Finding a target maximum zone-centre phonon frequency without LO shift among crystals with the cubic perovskite structure

Question: which of 10 crystals with the cubic perovskite structure has a maximum zone-centre phonon frequency without LO shift of 525.6 cm⁻¹, within 20.0 cm⁻¹? Method: SevenNet-0 in SevenNet, one candidate per run.

Below is the mean nearest-neighbour distance for every candidate. These values were calculated earlier.

```
candidate  mean nearest-neighbour distance (Å)
TaCdO3                                    2.18
CsNbSe3                                   2.82
HfGeO3                                    2.21
GeSnO3                                    2.20
TiGeO3                                    2.10
HfPbO3                                    2.25
SrHfO3                                    2.24
BaCuF3                                    2.31
BaSnO3                                    2.27
CsTlBr3                                   3.18
```

For crystals with the cubic perovskite structure, the maximum zone-centre phonon frequency without LO shift mostly falls as the mean nearest-neighbour distance rises. Earlier results show this. The choice of the next candidate follows it. The first run is for CsTlBr3. Its maximum zone-centre phonon frequency without LO shift is 111.5 cm⁻¹. This is too low. A crystal with a smaller mean nearest-neighbour distance is next: BaCuF3, with 2.31 Å. It gives 377.9 cm⁻¹. Below the target. The search turns to TiGeO3, whose mean nearest-neighbour distance is 2.10 Å, a smaller value. Its result is 530.8 cm⁻¹. This crystal is the match. The search took three runs.